**Effect of biaxial strain in the (001) plane on the minimum direct gap of Ge4TeSe2S (Pm)**

Sought here is the biaxial strain in the (001) plane at which Ge4TeSe2S (Pm) attains a minimum direct gap of 0.74 eV, within 0.01 eV, as calculated with r2SCAN in VASP. The crystal structures were relaxed with rev-vdW-DF2 before these calculations. Runs are restricted to -2, -1, 0, +1 and +2 %, and no intermediate settings can be computed.

The first run, at 0 %, gives 0.84 eV.

With the value above the target and only one run so far, a second run at +2 % is needed. It yields 0.91 eV.

A straight line through the last two runs reaches the target at about −2.9 %. The nearest available setting is −2 %, which gives 0.74 eV.

That is close enough to 0.74 eV, so the search stops after three runs.